At which biaxial strain in the (001) plane does the Fermi velocity of NbMoN2 (Pmm2) reach 4.53 ×10⁵ m/s, within 0.01 ×10⁵ m/s? Calculations with PBE in CP2K answer this. We are restricted to the settings -3.6, -2.4, -1.2 and 0 %, since these are the only ones for which calculations can be run.

Starting at -1.2 %, we find 4.46 ×10⁵ m/s.

The value is too low. Since one run alone does not show which way to go, we make a second at -3.6 %, which gives 4.57 ×10⁵ m/s.

A straight line through the last two points meets the target at about -2.7 %. The nearest available setting, -2.4 %, yields 4.53 ×10⁵ m/s.

This lies within the tolerance of the target, so the search ends after three runs.